Setting the volume per atom of Ge2Sb2Te5 (P-3m1) by adjusting the biaxial strain in the (0001) plane

At which biaxial strain in the (0001) plane does Ge2Sb2Te5 (P-3m1) attain a volume per atom of 31.433 Å³ within 0.060 Å³? I address this question with rVV10 in VASP 6.6.1. The settings available to me were -1.2, 0, +1.2 and +2.4 %, and I have no results in between.

At +1.2 %, the first calculation yields 32.170 Å³. At this point my result was too high. It is known that stretching a crystal usually gives it more volume, so the next setting I chose was 0 %, and it yielded 31.789 Å³.

Following a straight line through the last two runs, the target should lie near -1.1 %. The nearest available setting, -1.2 %, gives 31.397 Å³. This is close enough to 31.433 Å³ to meet the tolerance, and I stopped there.